Which of 11 crystals of space group I4/mmm has a mean nearest-neighbour distance of 2.68 Å, within 0.02 Å? To answer this, rev-vdW-DF2 calculations in VASP 6.6.1 were run for one candidate at a time. The candidates and their known mean atomic masses are listed below.

| candidate | mean atomic mass (u) |
|---|---|
| PbF4 | 56.64 |
| Nb3CN2 | 53.12 |
| ZnSn4S5 | 70.05 |
| LaNi2Si2 | 62.49 |
| NiO | 37.35 |
| ZnSn2Se3 | 89.95 |
| Ba2SnO4 | 65.34 |
| MnNi2 | 57.44 |
| WGe2 | 109.70 |
| CaCu2Si2 | 44.67 |
| LiBr | 43.42 |

The choice of candidates followed a trend seen in earlier results for crystals of space group I4/mmm: where the mean atomic mass was higher, the mean nearest-neighbour distance was mostly larger as well. The first calculation, for PbF4, returned 2.07 Å. Too low. A higher mean atomic mass was sought, and WGe2, at 109.70 u, gave 2.69 Å. The match was found here, after two runs.